This search covers 11 crystals that contain zinc. We seek a formation energy of -1.8909 eV/atom within 0.0700 eV/atom. Each candidate is calculated in turn with PBEsol in VASP 6.6.1.

We already know the mean atomic mass of all candidates. The table shows it.

<table>
<tr><th>candidate</th><th>mean atomic mass (u)</th></tr>
<tr><td>ZnAu2GeSe2S2 (Fmm2)</td><td>94</td></tr>
<tr><td>MgZnGa4O8 (F-43m)</td><td>35</td></tr>
<tr><td>LiZnGe (P6_3mc)</td><td>48</td></tr>
<tr><td>ZnPb3Se4 (R-3m)</td><td>125</td></tr>
<tr><td>HgZnTe2 (R-3m)</td><td>130</td></tr>
<tr><td>MgZnCdO3 (P3m1)</td><td>42</td></tr>
<tr><td>ZnCd5Se3S3 (P3m1)</td><td>80</td></tr>
<tr><td>Zn2Hg2Te3Se (Pm)</td><td>124</td></tr>
<tr><td>CaZn5CdPt5 (P3m1)</td><td>121</td></tr>
<tr><td>Mg2ZnCdO4 (P4mm)</td><td>36</td></tr>
<tr><td>Zn3AlGa2In3O12 (Cm)</td><td>43</td></tr>
</table>

The choice follows a trend from earlier results for crystals that contain zinc: where the mean atomic mass is higher, the formation energy is mostly higher. The first candidate is ZnPb3Se4. Its formation energy comes out at -0.4716 eV/atom. Since the value is too high, we try LiZnGe. Its mean atomic mass of 48 u is lower. The result is -0.2064 eV/atom. The value for LiZnGe moved away from the target. Thus mean atomic mass is not the only factor. We go on. Since the value is too high, we try Mg2ZnCdO4. Its mean atomic mass of 36 u is lower. The result is -1.9463 eV/atom. This crystal matches the target of -1.8909 eV/atom. No further candidates are needed.